Mean nearest-neighbour distance search among crystals that contain lithium

Search among 12 crystals that contain lithium for a mean nearest-neighbour distance of 2.58 Å (tolerance 0.03 Å). Each candidate run separately, r2SCAN in VASP. Known mean atomic mass for all candidates:

```
candidate	mean atomic mass (u)
Li8SnPbO8 (Amm2)	28.30
Ca2LiGe (F-43m)	39.93
Cs2LiLaF6 (Fm-3m)	52.57
Li6SbPTe8 (Amm2)	75.95
Li2ZrO3 (C2/c)	25.52
Li2NbSe2 (P-4m2)	52.95
LiV2O4 (spinel)	24.69
LiWO3 (cubic perovskite)	47.76
LiV2O5 (Pmmn)	23.60
LiPt7 (Fm-3m)	171.56
Li2SnN2 (P-3m1)	32.12
Li6TeC (P-6m2)	22.66
```

Previous results for crystals that contain lithium: higher mean atomic mass, mostly larger mean nearest-neighbour distance. Used to order the candidates.

Began with Cs2LiLaF6, which gives 2.37 Å. To bring the result up, Li6SbPTe8 is calculated next, with a higher mean atomic mass of 75.95 u. It gives 2.70 Å. Linear estimate puts the mean atomic mass at about 67.45 u, so Li2NbSe2 (52.95 u) is next. It gives 2.57 Å. This crystal fits. No further candidates checked.